**Matching a wanted lattice parameter b for W3Si4Ge2 (Cm) by adjusting the pressure**

Question: at which pressure does the lattice parameter b of W3Si4Ge2 (Cm) reach 3.228 Å, within 0.002 Å? We answer it with calculations using PBEsol in VASP. The available settings are 0, 2, 4 and 8 GPa. There are no runs at any other setting.

The first calculation, at 8 GPa, yields 3.199 Å. We know that pressure usually shortens the lattice parameters. With the current value too low, that points to 2 GPa, and the run there gives 3.227 Å. This lies within the tolerance of the target, and the search is done.